### Screening of crystals of space group Cmc2_1 for a chosen density

One at a time, 13 crystals of space group Cmc2_1 are calculated with PBE in VASP 6.6.1 until one gives a density of 3.653 g/cm³ within 0.100 g/cm³.

The mean atomic mass of each candidate is already known and listed below.

```
candidate,mean atomic mass (u)
PdBi,157.70
Na2NiO2,27.33
Zn2CdSe3,80.01
Ba2YInTe5,124.04
Zn2CdO3,48.53
GaIn2As3,87.35
Si5Sn,43.19
Zn2CdTe3,104.33
Zn2SnO3,49.58
Zn2CdS3,56.56
CaMgF4,23.40
Li2SiO3,14.99
ZnGeO2,42.50
```

Within crystals of space group Cmc2_1, previous results link a higher mean atomic mass mostly to a higher density. The next candidate is chosen with this in mind.

The first candidate, ZnGeO2, gives a density of 5.757 g/cm³. Next is Li2SiO3, whose mean atomic mass of 14.99 u is lower. Its result is 2.462 g/cm³. Next comes CaMgF4, whose mean atomic mass of 23.40 u is closest to the linear estimate of 24.93 u. Its result is 3.004 g/cm³. Next is Na2NiO2, whose mean atomic mass of 27.33 u is higher. Its result is 3.720 g/cm³. This identifies the crystal sought, which concludes the search.